The aim was to find the biaxial strain in the (11-20) plane for which the volume per atom of NaLa2FeO6 (R-3) equals 11.95 Å³ to within 0.02 Å³. To this end, PBEsol calculations were run with VASP. Calculations can be performed only at the following settings: -1, 0, +1 and +2 %.

Initially, 0 % was used, and 12.10 Å³ was obtained. A value that is too high has been obtained up to this point. Since stretching a crystal usually gives it more volume, the setting -1 % is selected next, and the result is 11.96 Å³. The target of 11.95 Å³ is thus met within the tolerance, and the search is ended after two runs.